### Selection of a crystal with a chosen Young's modulus from crystals that contain lanthanum

This search runs through 13 crystals that contain lanthanum to find a Young's modulus of 44 GPa, allowing 7 GPa. Calculations with MACE-MPA-0 in MACE 0.3.16 are done for one crystal at a time. The table lists the mean nearest-neighbour distance of each candidate, taken from earlier calculations.

```
candidate     structure  mean nearest-neighbour distance (Å)
NaLaHf2O6          Cmmm                               2.1741
LaYTi2O6          P-3m1                               2.0526
LaInRh2Pb          I4mm                               2.8008
NaLaTi2O6        P4/mmm                               2.1001
LaSn2Pb          P4/mmm                               3.4313
La2MnCdO6            R3                               2.0713
La2ScGaO6        P2_1/c                               2.1086
La3GaN4           Pm-3m                               2.5795
La2Mn3Ir3Ge4       P2/m                               2.6359
LiLaIn6          P4/mmm                               3.2145
La3Sb2S           P-3m1                               3.1362
La2YGaO6            R-3                               2.1208
Sr2LaRuO6           R-3                               2.1373
```

Previous results for crystals that contain lanthanum relate the two properties. Those with a larger mean nearest-neighbour distance mostly have a lower Young's modulus, and this directs the choice. The calculation for LaYTi2O6, the first candidate, yields 124 GPa. A value above the target calls for a larger mean nearest-neighbour distance. The choice is La3GaN4, whose mean nearest-neighbour distance is 2.5795 Å, and its result is 129 GPa. The result for La3GaN4 moved away from the target, against the rule of thumb. The mean nearest-neighbour distance is evidently not all that counts. The search continues. Since the value is too high, the search moves to a larger mean nearest-neighbour distance. LiLaIn6, with 3.2145 Å, gives 47 GPa. The result matches the target of 44 GPa within the tolerance. This crystal is the one looked for.